Solving for biaxial strain in its plane at a prescribed minimum direct gap of MoSe2 (single layer)

We seek the biaxial strain in its plane that brings the minimum direct gap of MoSe2 (single layer) to 1.473 eV, within 0.010 eV, using PBEsol calculations in GPAW. Runs can be made only at 0, +1, +2 and +3 %.

First result, at 0 %, is 1.570 eV.

Since the first run already sat at an end of the range and came out too high, every remaining candidate lies on one side of it. Next: +2 %. Result: 1.371 eV.

A straight line through the last two runs reaches the target at about +1.0 %. The nearest available setting is +1 %, which gives 1.468 eV.

The target is 1.473 eV, and this result is within the tolerance. Total: three runs.

All runs described above are listed below in the order in which they were made.

| strain (%) | minimum direct gap (eV) |
|---|---|
| 0 | 1.570 |
| 2 | 1.371 |
| 1 | 1.468 |